A target net spin moment per atom among crystals that contain nickel

The aim is to find, among 8 crystals that contain nickel, one with a net spin moment per atom of 0.551 μB, within a tolerance of 0.050 μB. The calculations use PBE in PySCF and are done one candidate at a time. The crystal structures were relaxed beforehand with a different method, PBEsol. Earlier calculations provide the density of states near the Fermi level for all candidates. They are collected here.

| candidate | structure | DOS within 0.2 eV of the Fermi level (states/eV per atom) |
|---|---|---|
| MnNi3 | Cu3Au type | 0.89 |
| MnFeNiPt | P4mm | 0.66 |
| CoNiSi | half-Heusler | 1.47 |
| MnFeNiPd | P4mm | 0.63 |
| Ni2Pd | P-6m2 | 1.93 |
| Fe2Ni3Pt3 | P4mm | 0.81 |
| FeNi | P4/mmm | 0.59 |
| ErNi4Au | F-43m | 2.54 |

The choice is guided by what earlier results show for crystals that contain nickel: where the density of states near the Fermi level is higher, the net spin moment per atom is mostly smaller.

The first candidate is MnNi3, whose net spin moment per atom comes out at 1.207 μB. The result lies above the target, so the search moves to a higher density of states near the Fermi level. Ni2Pd, at 1.93 states/eV per atom, gives 0.558 μB. So this is the crystal that was looked for, and no further candidates need to be checked.